Tuning the density of Si4Ge3Sn (Pmm2) by biaxial strain in the (010) plane

To find out which biaxial strain in the (010) plane brought the density of Si4Ge3Sn (Pmm2) to 3.74 g/cm³ (within 0.01 g/cm³), I did a series of calculations in tblite 0.8.0 with GFN1-xTB. I was limited to runs at 0, +1.5, +3 and +4.5 %, so no intermediate settings were tried.

My first run was at 0 %. It gave 3.89 g/cm³.

The result so far was too high, and stretching a crystal usually lowers its density. That pointed to +3 % as the next setting, which gave 3.74 g/cm³. That matched the target of 3.74 g/cm³ within the tolerance, so I stopped.